For MoTeSe (single layer), the aim is an in-plane Young's modulus of 80.47 N/m, within 0.60 N/m. The share of Se replaced by S is varied, and each setting is calculated with PET-OMat-S in UPET. The accessible settings are limited to 0, 25, 50, 75 and 100 %.

The search begins at 50 %, which yields 85.54 N/m.

The target lies below this value. A second run at 25 % is needed to see which way the value moves. It returns 82.03 N/m.

The direction was correct, but the step was too short. The search continues at 0 %, which yields 80.12 N/m.

The target of 80.47 N/m is thus met within the tolerance. The search ends after three runs.